We searched 10 crystals of space group Cm for a volume per atom of 14.05 Å³ within 0.70 Å³, calculating one candidate at a time with r2SCAN in the unnamed plane-wave code. Candidates and their mean atomic mass, known beforehand:

```
candidate,mean atomic mass (u)
ZnHg3Se4,122.9
AlGa2In3Sb6,103.5
Hf2WMoO10,56.9
Y2ScAlN4,38.2
In4Te5S,112.9
Mg2Cd2TeS3,62.2
Si9GeC4,26.7
Cu4SiGeTe6,93.4
Si2Ge2Sn,64.0
AlGa3In2As6,76.3
```

Among crystals of space group Cm, a higher mean atomic mass has mostly gone with a larger volume per atom in earlier results. The choice follows this.

Starting with Mg2Cd2TeS3, the volume per atom comes out as 26.30 Å³. Since the value is too high, we pick Si9GeC4 with its lower mean atomic mass (26.7 u) and obtain 14.20 Å³. This lies close enough to the target of 14.05 Å³, which makes this crystal the answer.